## Finding the biaxial strain in the (100) plane at which CoCuGe2 (Pmn2_1) has the desired density

At what biaxial strain in the (100) plane does the density of CoCuGe2 (Pmn2_1) reach 8.282 g/cm³, within 0.005 g/cm³? This is determined by calculations with PBEsol in the unnamed plane-wave code. The runs are restricted to the settings -1, -0.5, 0, +0.5 and +1 %. Intermediate values cannot be computed.

Starting at 0 %, the result is 8.252 g/cm³. It is known that stretching a crystal usually lowers its density. With the current value too low, this points to -1 % as the next setting, which gives 8.307 g/cm³.

The last two runs, joined by a straight line, point to about -0.55 %. At -0.5 %, the nearest setting available, the result is 8.280 g/cm³. This agrees with the target of 8.282 g/cm³ within the tolerance. The search stops.